# Searching films with (100) faces that contain oxygen for a given electron affinity

The task is to find, among 10 films with (100) faces that contain oxygen, one with an electron affinity of 5.120 eV ± 0.100 eV. The candidates are calculated one after another with PBE in Quantum ESPRESSO.

The band gap of each candidate is known from earlier calculations and is listed below.

```
candidate	crystal structure	film	band gap (eV)
Ga2O3(100)	C2/m	18.2 Å	2.04
LaTaSi2O8(100)	I-4m2	6.9 Å	3.12
Zr3Hf2O10(100)	–	9 Å, Hf at the surface	3.14
Nb2O5(100)	C2/m	12.9 Å	1.62
LuTiClO3(100)	C2/m	14.3 Å	1.43
GeSnO4(100)	Pmn2_1	9.3 Å	0.40
MgZnO2(100)	Pmn2_1	8.3 Å	2.15
Si3Se2O4(100)	–	8 Å, Se at the surface	3.42
TiO2(100)	I4_1/amd	3.8 Å	2.64
InBiO3(100)	Pnma	6.1 Å	1.91
```

For films with (100) faces that contain oxygen, earlier results suggest that a larger band gap usually comes with a smaller electron affinity, so the choice follows that trend.

The calculation for TiO2(100), the first candidate, gives an electron affinity of 4.757 eV. The result is below the target. The next candidate should have a smaller band gap, and MgZnO2(100) (band gap 2.15 eV) gives 3.592 eV. Against the rule of thumb, MgZnO2(100) lies further from the target than the previous candidate. Factors other than the band gap also play a part. The search continues. Since the value falls short of the target, we turn to a crystal with a smaller band gap, Nb2O5(100) (1.62 eV). Its result is 4.238 eV. The last value is too low. Choosing a smaller band gap leads to LuTiClO3(100), with a band gap of 1.43 eV, which gives 5.073 eV. Its result lies within the tolerance, so this is the crystal that was looked for.